Searching crystals that contain platinum for a chosen density of states near the Fermi level

Here we have 11 crystals that contain platinum. We want one whose density of states near the Fermi level is 0.91 states/eV per atom, give or take 0.03 states/eV per atom. The runs use RPBE in SIESTA, one candidate at a time. The crystal structures were relaxed beforehand with PBE. The table gives the known mean atomic mass of each candidate.

\begin{tabular}{lr}
\hline
candidate & mean atomic mass (u) \\
\hline
CoPt (P4/mmm) & 127 \\
FeNi3PdPt3 (P-4m2) & 115 \\
Pd5PtSiGe2 (Pm) & 100 \\
Ni3Pd2PtSi3 (Amm2) & 74 \\
Co2PdPtGe4 (Pm) & 89 \\
MnFeNi3Pt3 (P-4m2) & 109 \\
VPtSi (half-Heusler) & 91 \\
PdPtSi4 (R-3m) & 69 \\
MnPt3 (Cu3Au type) & 160 \\
NiPd2PtGe4 (Pm) & 95 \\
HfPtSi2 (Pmn2\_1) & 107 \\
\hline
\end{tabular}

The mean atomic mass helps us here. In earlier results for crystals that contain platinum, crystals with a higher mean atomic mass mostly also had a higher density of states near the Fermi level.

The search begins with NiPd2PtGe4, which gives 0.33 states/eV per atom.

Too low. We need a higher mean atomic mass, so we take CoPt (127 u). It gives 1.14 states/eV per atom.

Linear estimate puts the mean atomic mass at about 118 u, so FeNi3PdPt3 (115 u) is next. It gives 0.93 states/eV per atom.

It is within the tolerance, so the search ends with this crystal.